# Finding the share of Ta replaced by Nb at which TaB (rock salt) has a desired density

Using the unnamed code with HSE06, we searched for the share of Ta replaced by Nb that brought the density of TaB (rock salt) to 7.025 g/cm³, within a tolerance of 0.300 g/cm³. Only the settings 0, 25, 50, 75 and 100 % were available for the calculations.

A first calculation was performed at 75 % and yielded 8.667 g/cm³. The result exceeded the target. Since one run could not indicate the direction, a further run followed at 50 %, which gave 10.201 g/cm³. The previous step moved away from the target. A run on the opposite side, at 100 %, yielded 7.138 g/cm³. The result was accordingly accepted as matching the target of 7.025 g/cm³, and the search was stopped.